## Selecting from crystals that contain barium by volume per atom

The task: find which of 11 crystals that contain barium reaches a volume per atom of 15.3 Å³, within 0.7 Å³, calculating one candidate at a time with r2SCAN in GPAW 26.7.0.

Known values of mean atomic mass for the candidates:

| candidate | structure | mean atomic mass (u) |
|---|---|---|
| Ba2SiO4 | Pnma | 52 |
| BaCd2As2 | P-3m1 | 102 |
| BaCdFeH6 | F-43m | 35 |
| BaRu2 | P6/mmm | 113 |
| BaLaPbPO6 | F-43m | 61 |
| BaSrZrSnO6 | F-43m | 53 |
| BaZrFe2O6 | P4/mmm | 44 |
| BaNbO3 | cubic perovskite | 56 |
| Ba2SnPbO6 | P4/mmm | 70 |
| Ba6BiAsN2 | Fm-3m | 114 |
| Ba2ZnWS6 | Fm-3m | 72 |

Earlier results for crystals that contain barium show that those with a higher mean atomic mass mostly have a larger volume per atom. This guides the choice. The first result, for BaZrFe2O6, is 11.5 Å³. That is too low, so a crystal with a higher mean atomic mass comes next: BaNbO3, with 56 u. It gives 13.8 Å³. Through the last two results, a straight line meets the target near a mean atomic mass of 64 u. BaLaPbPO6, with 61 u, is closest of those left and gives 13.7 Å³. BaLaPbPO6 does not follow the rule of thumb: its result is further from the target. Other factors besides the mean atomic mass play a part, and the search continues. To bring the result up, a candidate with a higher mean atomic mass is needed. The next calculation is for Ba2SnPbO6, with a mean atomic mass of 70 u, and gives 15.0 Å³. This crystal is the one looked for, found after four runs.